Finding the share of N replaced by O that gives YScInN3 (I4mm) a chosen lattice parameter a

For YScInN3 (I4mm), the task is to find the share of N replaced by O at which the lattice parameter a equals 3.3309 Å to within 0.0010 Å. The runs below are PBEsol calculations done in VASP 6.6.1. The set of allowed settings is limited to 0, 3.7, 6.67 and 16.67 %.

The first run, at 3.7 %, gives 3.3191 Å. This is too low, and a single run does not show which way to go. So a second run is made at 6.67 %. It gives 3.3302 Å. This meets the tolerance, and the search finishes.